We seek the share of Al replaced by Ga at which Al2O3 (C2/m) attains a lattice parameter b of 2.977 Å to within 0.008 Å, determining it through PET-OMAD-S calculations in UPET 0.3.1. Calculations are available only at 0, 25, 50, 75 and 100 %, so the answer has to be drawn from these settings.

The search begins at 50 %, where the result is 2.962 Å.

This value is too low, and since a single run cannot show which direction to take, a second run is made at 100 %, giving 3.045 Å.

Because the target falls between what was found at 50 % and at 100 %, the search continues at 75 %, between the two, and obtains 3.003 Å.

No available setting satisfies the target of 2.977 Å. The results for the adjacent settings 50 % and 75 % lie on either side of it without coming within the tolerance, and the nearer of them, 50 %, gives 2.962 Å. Interpolating linearly between the two suggests that the target would be reached at about 59 %.